For Sr2HfTiO6 (Amm2), which biaxial strain in the (001) plane gives a volume per atom of 12.91 Å³, within 0.04 Å³? We answer this with calculations in the unnamed plane-wave code, using r2SCAN. Only the settings -1.5, 0, +1.5 and +3 % are available for calculation.

Starting at +1.5 %, we obtain 13.38 Å³. The current value is too high. It is known that stretching a crystal usually gives it more volume, so the appropriate next step is 0 %, for which the value is 13.12 Å³. From the last two runs, a linear estimate places the target near −1.2 %. The run at −1.5 %, the nearest available, yields 12.88 Å³. Since this is close enough to 12.91 Å³, the search ends at this point.

The table below lists every run described above, in the order in which it was carried out.

```
strain (%)  volume per atom (Å³)
1.5                        13.38
0                          13.12
−1.5                       12.88
```